InSb (wurtzite): choice of biaxial strain in the (10-10) plane for a target mean nearest-neighbour distance

This entry looks for the biaxial strain in the (10-10) plane at which InSb (wurtzite) has a mean nearest-neighbour distance of 2.858 Å, within 0.001 Å. The runs use PBE in VASP. Runs are available only at -1, 0, +1 and +2 %.

Starting at 0 % gives a value of 2.871 Å.

A value that is too high calls for a change of setting. It is known that stretching a crystal usually moves its atoms apart. This points to -1 %. With -1 %, the value is 2.858 Å. The result meets the target within the tolerance. No further runs are needed.